We searched for the strain along [001] under uniaxial stress at which the volume per atom of KLaSn2O6 (P4/mmm) equals 13.48 Å³ to within 0.02 Å³. All runs used SevenNet-l3i5+D3(BJ) as implemented in SevenNet. No setting other than -3, -1.5, 0, +1.5 and +3 % is accessible to the calculations.

At 0 %, the first calculation gave 13.58 Å³. So far the result is too high. It is known that stretching a crystal usually gives it more volume. The search therefore moves to −3 %. There the value is 13.38 Å³. A straight line through the last two runs reaches the target at about −1.5 %. The nearest available setting is −1.5 %, which gave 13.48 Å³. The target of 13.48 Å³ was met at −1.5 %, with 13.48 Å³, after three runs.